Out of 11 crystals of space group P1, we want the one with a Young's modulus of 249 GPa, give or take 6 GPa. Each candidate gets its own PET-OMat-S run in UPET. We already know the mean nearest-neighbour distance of each candidate from earlier calculations. Here they are.

\begin{tabular}{lr}
\hline
candidate & mean nearest-neighbour distance (Å) \\
\hline
TaVTe5Se3 & 2.726 \\
Li2AlInSeS3 & 2.365 \\
WMo3O12 & 1.787 \\
Mg3Si2Ge2SnN8 & 1.881 \\
Ag4SiGeS6 & 2.288 \\
Si4Ge6SnPb & 2.455 \\
Mg4Si3GeN8 & 1.845 \\
Mg4SiGeSn2N8 & 1.943 \\
ScAgTeS & 2.572 \\
Si8Ge3Sn & 2.395 \\
AlGa2In3As6 & 2.532 \\
\hline
\end{tabular}

Earlier results on crystals of space group P1 tell us something. Mean nearest-neighbour distances and Young's moduli mostly move in opposite directions there. A larger mean nearest-neighbour distance points to a lower Young's modulus. That guides the search. For Si8Ge3Sn, the Young's modulus is 123 GPa. That's our starting point. The value is too low, so we move to a smaller mean nearest-neighbour distance. We take Mg4Si3GeN8 (1.845 Å) and get 252 GPa. That matches 249 GPa. This is the one. It took two runs.